To find at which pressure the band gap of SrSe (rock salt) comes to 2.545 eV, within 0.020 eV, we ran calculations with RPBE in PySCF. Structural relaxation was done in advance with r2SCAN, and these calculations start from the relaxed structures. Only the settings 0, 2, 4 and 8 GPa can be used for the calculations.

At 0 GPa, the first calculation gives 2.650 eV. The starting setting sat at the edge of what is available, and the value it produced is too high. That leaves only settings on one side. Running 2 GPa next gives 2.548 eV. With this result inside the tolerance, the search for 2.545 eV is complete after two runs.